Question: which of the 9 crystals that contain barium reaches a formation energy of -1.270 eV/atom, within 0.060 eV/atom? It is answered by calculating one candidate at a time with PBEsol in SIESTA.

Earlier calculations give the following values of volume per atom for the candidates.

\begin{tabular}{lrr}
\hline
candidate & structure & volume per atom (Å³) \\
\hline
Ba2CdHgO4 & P4/mmm & 20.1 \\
Ba2TaAlO6 & Fm-3m & 12.6 \\
Ba4As3 & I-43d & 34.3 \\
BaZnO2 & P3\_121 & 16.6 \\
Ba2CuHgO4 & P4/mmm & 17.6 \\
BaMoO4 & I4\_1/a & 16.3 \\
Ba2ZnReO6 & Fm-3m & 13.2 \\
BaSrZr2O6 & Imm2 & 14.2 \\
BaSr2Zr2SnO9 & Cmmm & 14.1 \\
\hline
\end{tabular}

To choose the next candidate, use the trend seen earlier for crystals that contain barium: those with a larger volume per atom mostly have a higher formation energy. The search begins with Ba2CdHgO4, which gives -1.753 eV/atom. The result lies below the target, so Ba4As3, whose volume per atom is larger at 34.3 Å³, is tried. It gives -1.237 eV/atom. Match found. The search is complete after two runs.